AlBN2 (P3m1): finding the right strain along [0001] under uniaxial stress for a target volume per atom

Here's the question. At what strain along [0001] under uniaxial stress does the volume per atom of AlBN2 (P3m1) reach 8.27 Å³, within 0.01 Å³? We answer it with PBEsol calculations in VASP. Runs are possible at -1.2, 0, +1.2 and +2.4 %. That's the full list.

At 0 %, the result is 8.21 Å³. That's our starting point.

The last value was too low. We know stretching a crystal usually gives it more volume. That tells us the side to search. +2.4 % is next, and it gives 8.34 Å³.

Put a straight line through those two points. The target sits at roughly +1.1 %. We run +1.2 %, the nearest setting, and get 8.27 Å³.

Close enough to 8.27 Å³. We can stop.